### Finding the strain along [001] under uniaxial stress that gives HfSiO4 (I4_1/amd) the wanted volume per atom

To find the strain along [001] under uniaxial stress that brings the volume per atom of HfSiO4 (I4_1/amd) to 10.682 Å³, within a tolerance of 0.004 Å³, a sequence of HSE06 calculations was run with VASP. Only the settings -1, -0.5, 0, +0.5 and +1 % are accessible to the calculations, which restricts the comparison to these points.

The first run, at 0 %, gives 10.661 Å³. The result so far was too low, and since stretching a crystal usually gives it more volume, the next run used +1 %, which gave 10.704 Å³. The last two results, joined by a straight line, point to a setting of about +0.49 %. The nearest one, +0.5 %, gives 10.682 Å³. The result is therefore close enough to the target, and the search concluded after three runs.

Each of the calculations discussed above is listed in the table that follows, in the order in which it was run.

| strain (%) | volume per atom (Å³) |
|---|---|
| 0 | 10.661 |
| 1 | 10.704 |
| 0.5 | 10.682 |